## Candidates from crystals of space group R3m that contain phosphorus for a given mean nearest-neighbour distance

Target: a mean nearest-neighbour distance of 2.4846 Å, within 0.0090 Å, for one of 11 crystals of space group R3m that contain phosphorus. Calculations are done one at a time with PBEsol in VASP.

Candidates with their known mean atomic mass:

```
candidate,mean atomic mass (u)
Li3AgPCl,32.52
Ga3In4AsP6,66.37
Al3Ga2AsP4,41.92
In8As5P3,86.63
AlIn6Sb4P3,92.56
Al7Sb2P5,41.95
Ga2Sb3As2P3,74.75
AlIn4P5,64.11
Ga4SbAsP2,67.19
In7Sb2P5,85.87
Ga7Sb2P5,63.32
```

For crystals of space group R3m that contain phosphorus, earlier results link a higher mean atomic mass with a larger mean nearest-neighbour distance in most cases. Candidates are picked with this in mind.

Starting with In8As5P3, the mean nearest-neighbour distance comes out at 2.5881 Å. To bring the value down, AlIn4P5 is chosen (mean atomic mass 64.11 u, lower). Result: 2.4860 Å. Close enough to 2.4846 Å, so this crystal is the answer. Stopped after two runs.